At which biaxial strain in the (0001) plane does the strain normal to the plane of MoN (P6_3/mmc) reach 1.1 %, within 0.1 %? I ran MACE-MPA-0 calculations in MACE 0.3.16 to find out. Calculations were possible at -2, -1, +1 and +2 %, and at no other settings.

The first calculation, at +2 %, gives -1.1 %.
A crystal that is stretched in a plane usually gets thinner across it. Given that the value is too low, -1 % is the sensible next setting, and it gives 0.6 %.
A linear estimate gives about -1.9 %. The closest available setting is -2 %, with 1.2 %.
Close enough to the target of 1.1 %. Done after three runs.

All runs described above are collected in the table below, in run order.

```
strain (%)	normal strain (%)
2	-1.1
-1	0.6
-2	1.2
```